At which pressure does the minimum direct gap of SrTi2PbO6 (P4/mmm) reach 1.467 eV, within 0.008 eV? This is answered by calculations with WC in Quantum ESPRESSO. Structural relaxation was not part of these runs. It had been done before, with r2SCAN. We can perform runs at 0, 5, 10 and 20 GPa, but at no other settings.

Run 1 is made at 0 GPa. It gives 1.615 eV. The value obtained at the extreme setting used first is too high. This leaves only the settings on one side to be examined, beginning with 10 GPa, for which the calculation gives 1.541 eV.

A straight line through the last two runs reaches the target at about 20.0 GPa. The nearest available setting is 20 GPa, which gives 1.462 eV. The deviation from the target is now within the tolerance. The search therefore ends after three runs.

To close the protocol, the runs are listed below in the same order in which they were made.

```
pressure (GPa)  minimum direct gap (eV)
0                                 1.615
10                                1.541
20                                1.462
```